Question: which of 13 crystals with the Heusler structure that contain platinum has a Fermi velocity of 4.987 ×10⁵ m/s, within 0.300 ×10⁵ m/s? The Fermi velocity is calculated for one candidate at a time with r2SCAN in the unnamed code.

Known values of the volume per atom, from earlier calculations, are as follows.

| candidate | volume per atom (Å³) |
|---|---|
| Al2CoPt | 13.12 |
| MnGaPt2 | 14.80 |
| PtWGe2 | 15.07 |
| Al2PtIr | 13.96 |
| AlCu2Pt | 13.08 |
| LaTiPt2 | 20.52 |
| TiAl2Pt | 14.93 |
| Ti2PtMo | 15.31 |
| LiTiPt2 | 14.31 |
| TiHgPt2 | 16.58 |
| Al2NiPt | 13.16 |
| TiZnPt2 | 14.96 |
| Ti2CrPt | 14.48 |

Guided by earlier results for crystals with the Heusler structure that contain platinum, where a larger volume per atom mostly came with a lower Fermi velocity, the search picks candidates accordingly.

1. First up is AlCu2Pt, at 10.758 ×10⁵ m/s.
2. That is too high, so a crystal with a larger volume per atom is next: TiHgPt2, with a volume per atom of 16.58 Å³. It gives 5.160 ×10⁵ m/s.

This is the crystal the search was looking for, so it ends here.